**VGeSnC (R3m): pressure required for a given lattice parameter c**

For VGeSnC (R3m), the lattice parameter c is to be brought to 24.89 Å, within 0.04 Å, by choice of pressure. Each run is a calculation with rev-vdW-DF2 in VASP 6.6.1. Only the following settings are available for calculation: 0, 2, 4 and 8 GPa.

A first calculation at 8 GPa returns 24.37 Å. With the value too low, the next setting is chosen on the side indicated by physics: pressure usually shortens the lattice parameters. This gives 2 GPa, with the result 24.88 Å. This meets the target 24.89 Å within the tolerance. The search ends, having taken two runs.